The goal is the share of Co replaced by Mn that brings the volume per atom of CoSn (P6/mmm) to 17.217 Å³, with a tolerance of 0.080 Å³. The runs use PBEsol in the unnamed code. Only the settings 0, 33.3, 50, 83.3 and 100 % are available for runs.

The search begins at 33.3 %, with a result of 17.033 Å³.

To find the direction after a result below the target, we run at 50 % and obtain 17.225 Å³. The target of 17.217 Å³ is met within the tolerance, so no further run is needed.